Runs with r2SCAN in GPAW 26.7.0 are used to locate the pressure at which the volume per atom of GeO2 (rutile) equals 9.003 Å³, within 0.020 Å³. The calculations can be done at 0, 3, 6, 9 and 12 GPa and at no other settings.

At 6 GPa the first run gives 9.132 Å³.

So far the value is too high. The next run uses 12 GPa, chosen because pressure lowers the volume per atom. It gives 8.952 Å³.

A linear estimate gives about 10.3 GPa. Run at 9 GPa, nearest possible: 9.039 Å³.

Search ended without a match. The results for 9 GPa and 12 GPa, which are neighbouring settings, lie on either side of 9.003 Å³, both outside tolerance. 9 GPa is closest at 9.039 Å³. Interpolated setting for the target: about 10.2 GPa.